Here we search among 13 crystals of space group P4mm that contain nickel for one with a net spin moment per atom of 1.11 μB, within 0.05 μB. Each candidate is calculated in turn with WC in FLEUR. All structures used here had first been relaxed with PBE.

Before starting, we gather the densities of states near the Fermi level of the candidates from earlier calculations, as shown in the table below.

\begin{tabular}{lr}
\hline
candidate & DOS within 0.2 eV of the Fermi level (states/eV per atom) \\
\hline
Mn3Co3Ni4 & 1.380 \\
FeNiPtW & 0.820 \\
TiCoNiCu & 0.460 \\
CoNiCuPt & 1.015 \\
FeNiPtMo & 0.842 \\
MnFeCo3Ni3 & 1.073 \\
TiAlNiCu & 0.844 \\
Al2CoNi2Ge & 0.493 \\
TaFeNiPt & 0.956 \\
Co3Ni4Cu3 & 1.000 \\
MnCoNiPt & 1.449 \\
CoNiPdPt & 1.175 \\
CrFeNiPt & 0.982 \\
\hline
\end{tabular}

Among crystals of space group P4mm that contain nickel, a higher density of states near the Fermi level has mostly gone together with a larger net spin moment per atom in earlier results. This helps us decide which candidate to try.

For the first candidate, MnCoNiPt, the calculation gives 1.22 μB.

Too high, so we move to a lower density of states near the Fermi level and try Mn3Co3Ni4 (1.380 states/eV per atom). Its result is 1.12 μB.

With this result inside the tolerance, the search has found its crystal after two runs.